The strain along [001] under uniaxial stress at which the density of LuVO4 (I4_1/amd) reaches 6.328 g/cm³, within 0.005 g/cm³, is determined from r2SCAN calculations performed with the unnamed code. No settings other than -1.2, 0, +1.2 and +2.4 % were available for the calculations.

A value of 6.294 g/cm³ results from the initial calculation at 0 %. Because stretching a crystal usually lowers its density and the current value was too low, -1.2 % was chosen for the next run, giving 6.327 g/cm³. This result is within the tolerance, so the search was concluded.